### Selecting from crystals of three elements by effective hole mass

Using FLEUR MaX-R8.1 with PBEsol, we calculate the effective hole mass of one candidate at a time until one of the 12 crystals of three elements comes within 0.05 mₑ of 0.43 mₑ. Before these calculations, the structures had been relaxed with PBE, which is not the method used for the values here.

Earlier calculations provide the band gap for all candidates, listed here.

| candidate | structure | band gap (eV) |
|---|---|---|
| Mg4CdO5 | Immm | 2.13 |
| SnSiO4 | Cmmm | 1.73 |
| KNaCl2 | P-3m1 | 4.76 |
| CeSO | half-Heusler | 1.12 |
| ScInN2 | R-3m | 1.80 |
| LiAlC | P6_3/mmc | 1.81 |
| Sc2GeSe4 | I-4m2 | 0.47 |
| Pb2SeS | Fd-3m | 0.35 |
| LiInTe2 | I4/mcm | 0.41 |
| ScNbO4 | P-4m2 | 1.86 |
| SrMg2P2 | P-3m1 | 1.37 |
| MgIn2O4 | spinel | 1.74 |

Among crystals of three elements, a larger band gap has mostly gone with a larger effective hole mass in earlier results. This tells us where to look first. For MgIn2O4, our first candidate, the calculation gives 1.43 mₑ. Since we are above the target, we move to a smaller band gap. The candidate is Pb2SeS (0.35 eV), and it gives 0.13 mₑ. A straight line through the last two results puts the target at a band gap of about 0.67 eV. Of the candidates left, Sc2GeSe4 comes nearest, with 0.47 eV, and it gives 0.51 mₑ. Too high. We therefore choose LiInTe2, with a smaller band gap of 0.41 eV, and obtain 0.43 mₑ. This result agrees with 0.43 mₑ within the tolerance, and the search ends with this crystal after four runs.